**Search among molybdenum vacancies in crystals that contain nitrogen for a target defect formation energy**

Aim of this series: pick out, from 9 molybdenum vacancies in crystals that contain nitrogen, a crystal with a defect formation energy of 0.6 eV within 0.1 eV, calculating one candidate at a time with SevenNet-0 in SevenNet.

The maximum shift of a host atom of each candidate was already known from earlier calculations:

\begin{tabular}{lrrr}
\hline
candidate & crystal structure & defect & max. shift of a host atom (Å) \\
\hline
Ta2Mo2CN3 & P3m1 & Mo vacancy (next to 6 N), cell of 31 atoms & 0.32 \\
MoN & P6\_3/mmc & Mo vacancy (site 1 of 2), cell of 31 atoms & 0.20 \\
La2TiMoN4 & P-6m2 & Mo vacancy, cell of 31 atoms & 0.24 \\
WMoN2 & P3m1 & Mo vacancy (site 2 of 2), cell of 31 atoms & 0.19 \\
Nb3Mo5N8 & Pmm2 & Mo vacancy (site 4 of 4), cell of 31 atoms & 0.22 \\
Nb3MoN4 & Pmm2 & Mo vacancy, cell of 31 atoms & 0.15 \\
Ta2WMoN4 & P-6m2 & Mo vacancy, cell of 31 atoms & 0.23 \\
TiNb2MoN4 & P2/m & Mo vacancy, cell of 31 atoms & 0.18 \\
NbMoN2 & P-6m2 & Mo vacancy, cell of 35 atoms & 0.17 \\
\hline
\end{tabular}

The next candidate was chosen using earlier results for molybdenum vacancies in crystals that contain nitrogen, in which a larger maximum shift of a host atom mostly came with a higher defect formation energy. Started with the Mo vacancy in MoN, which gave 0.9 eV. Result too high. Moved to a smaller maximum shift of a host atom with the Mo vacancy in NbMoN2 (0.17 Å): -0.3 eV. A linear estimate gave a maximum shift of a host atom of about 0.19 Å for the target. Among the remaining crystals, the Mo vacancy in WMoN2 (0.19 Å) came nearest. It gave 0.8 eV. From a straight line through the last two points, the target lay at a maximum shift of a host atom of about 0.19 Å. The Mo vacancy in TiNb2MoN4, at 0.18 Å, was the closest match left, and it gave 0.6 eV. Its result lay within the tolerance, so this was the crystal looked for. The search ended after four runs.